**Finding the share of P replaced by N at which GaP (zinc blende) reaches a given longitudinal speed of sound**

We want to find the share of P replaced by N that brings the longitudinal speed of sound of GaP (zinc blende) to 6.059 km/s, with a tolerance of 0.070 km/s, using PET-OMAD-S calculations in UPET 0.3.1. The setting cannot be varied freely here, because results can be obtained at 0, 25, 50, 75 and 100 % and at no other values.

At 0 %, the starting point, the result is 5.774 km/s. The first run sat at the very edge of the available settings, and its value came out too low. That leaves only one direction in which to move, so the next run uses 50 %. The result is 6.357 km/s. From a linear estimate through the last two runs, the target should lie near 24 %. The closest setting on offer is 25 %, which gives 6.103 km/s. The result is within the tolerance of the target, so we stop here, having made three runs.